At what pressure does the Fermi velocity of Ir (fcc) reach 7.71 ×10⁵ m/s, within 0.02 ×10⁵ m/s? To be settled by PBE calculations in SIESTA. The available settings are 0, 5, 10 and 15 GPa. No runs are possible between or beyond them.

At 0 GPa the result is 7.54 ×10⁵ m/s. A value below the target at the end of the range leaves only one direction open. The run with 5 GPa comes next and gives 7.71 ×10⁵ m/s. This is close enough to 7.71 ×10⁵ m/s, so the search ends here, after two runs.